A target ionisation energy among films that contain silicon

The question is which of 9 films that contain silicon reaches an ionisation energy of 6.071 eV, with a tolerance of 0.100 eV. PBE calculations in GPAW 26.7.0 with local orbitals test one candidate at a time. The crystal structures were relaxed beforehand with PBEsol. Earlier calculations give the band gap of each candidate, as listed below.

```
candidate        crystal structure                    film  band gap (eV)
SiGeO4(100)                 Pmn2_1                   8.4 Å          0.984
SnSiO4(010)                   Cmmm                   6.4 Å          1.623
Si2GeN4(010)                P2_1/m                   6.0 Å          1.650
TiSi3C4(11-20)                P3m1                   7.8 Å          0.711
Si2Ge3Sn(11-20)               P3m1         8.1 Å, H-capped          1.269
Si5S2O8(001)                     –   9 Å, S at the surface          3.167
Sc2TiSiO7(010)                  Cm                  13.0 Å          3.719
SiO2(001)                        –   9 Å, O at the surface          4.014
Si5Se2O8(001)                    –  9 Å, Se at the surface          2.602
```

Earlier results for films that contain silicon link band gap and ionisation energy: where the band gap is larger, the ionisation energy is mostly higher. This rule guides the search.

The first calculation, for Sc2TiSiO7(010), gives 6.236 eV.

Too high, so the search moves to a smaller band gap. Si5S2O8(001), at 3.167 eV, gives 6.745 eV.

Against expectation, the value for Si5S2O8(001) moves off target. Other factors besides band gap play a part, and the search goes on. Since the value is too high, Si5Se2O8(001) follows, with its smaller band gap of 2.602 eV. The result is 6.133 eV.

This crystal is the one that was looked for, so the search ends here.